The formation energy of 9 crystals that contain titanium is calculated one candidate at a time, with PBEsol in Quantum ESPRESSO 7.5, until one reaches −0.41 eV/atom within 0.08 eV/atom. The table gives the mean nearest-neighbour distance of every candidate from earlier calculations.

```
candidate	structure	mean nearest-neighbour distance (Å)
TiCrAlC	P3m1	2.17
Ti2ZnCuSi4	P-4m2	2.52
Sr2TiPbO6	Fm-3m	2.14
TiPdSi	half-Heusler	2.52
HfTi5C3N3	Cm	2.11
Ti2Ga	P6_3/mmc	2.62
TiCr3Mo4N8	P3m1	2.08
Zr2TiNb3	P-6m2	2.77
PbTiO3	cubic perovskite	2.12
```

Among crystals that contain titanium, those with a larger mean nearest-neighbour distance have mostly had a higher formation energy in earlier results, and the search uses this. For TiPdSi, the first candidate, the formation energy is −0.70 eV/atom. The value lies below the target, so Ti2Ga is chosen for its larger mean nearest-neighbour distance, 2.62 Å. It yields −0.45 eV/atom. The result is within the tolerance. This crystal is the one sought, found after two runs.